A band gap of 0.587 eV, within 0.040 eV, is to be found among 13 crystals with the half-Heusler structure. Calculations with PBEsol in Quantum ESPRESSO 7.5 are carried out for one candidate at a time.

The table below lists the formation energy of the candidates, as obtained in earlier calculations.

```
candidate  formation energy (eV/atom)
TiNiSn                        −0.5853
NiRuSi                         0.0460
LiHgP                         −0.3290
NbTlPt                        −0.1286
NbRuSb                        −0.4074
HfPdGe                        −0.7786
ScCoTe                        −0.8203
TaCoSi                        −0.6739
HfInAu                        −0.4408
LiAgS                         −0.6928
InPtSn                        −0.5029
TiIrAs                        −0.8189
VNiSb                         −0.1077
```

For crystals with the half-Heusler structure, a higher formation energy has mostly been found to go with a smaller band gap in earlier results, and the choice of the next candidate is guided accordingly. For the first candidate, NiRuSi, the calculation gives 0.000 eV. To raise the result, a crystal with a lower formation energy is required, and LiHgP, with −0.3290 eV/atom, is selected. It gives 0.000 eV. Since the value falls short of the target, a candidate with a lower formation energy is chosen, namely HfPdGe (−0.7786 eV/atom). The calculation yields 0.584 eV. The target is met by HfPdGe, for which 0.584 eV is obtained. In all, three runs were required.